Choosing the thickness of a film with (100) faces for a desired mean nearest-neighbour distance in WP2 (C2/m)

At which thickness of a film with (100) faces does the mean nearest-neighbour distance of WP2 (C2/m) come to 2.4082 Å, within 0.0010 Å? This is determined here with PET-OMAD-S calculations carried out in UPET 0.3.1. Only the settings 3.7, 7.4, 11.2 and 14.9 Å are available for the runs.

The search begins at 3.7 Å, where the result is 2.4198 Å. With the first run at an extreme setting and its value too high, all remaining choices lay on one side. Of these, 11.2 Å was taken next. Its result was 2.3973 Å.

The runs at 3.7 Å and 11.2 Å fall on either side of the target, and so 7.4 Å, lying between them, is chosen next. It yields 2.4082 Å. The value now agrees with the target of 2.4082 Å within the tolerance, and the search is complete after three runs.

The runs discussed so far are summarised in the table below, which keeps the order in which they were performed.

| thickness (Å) | mean nearest-neighbour distance (Å) |
|---|---|
| 3.7 | 2.4198 |
| 11.2 | 2.3973 |
| 7.4 | 2.4082 |